The aim is to find the pressure at which Zr3HfO8 (R-3m) has a lattice parameter a of 3.5900 Å, to within 0.0020 Å. Each trial setting is calculated with PBE using Quantum ESPRESSO. Runs are available at 0, 2.5, 5 and 7.5 GPa and at no other settings.

The search opens with a run at 0 GPa, which gives 3.6132 Å.
The value obtained so far is too high. Since pressure usually shortens the lattice parameters, the next run uses 5 GPa, which gives 3.5892 Å.
With this result inside the tolerance, we stop after two runs.